## Mean nearest-neighbour distance of GaInCu2Se4 (I-4) as a function of strain along [001] under uniaxial stress

The goal is a mean nearest-neighbour distance of 2.4732 Å for GaInCu2Se4 (I-4), within 0.0006 Å. The setting varied is the strain along [001] under uniaxial stress. Calculations use PET-OMat-S in UPET. The available settings are limited to 0, +1.5, +3 and +4.5 %.

The first run is at +1.5 %. It gives 2.4690 Å. The value so far is too low. Since stretching a crystal usually moves its atoms apart, the next setting is taken from the side this points to. That setting is +4.5 %. It gives 2.4781 Å. Fitting a straight line to the last two runs gives an estimate of +2.9 %. The run is made at +3 %, the nearest available setting. The result is 2.4733 Å. This meets the tolerance. The workflow ends the search.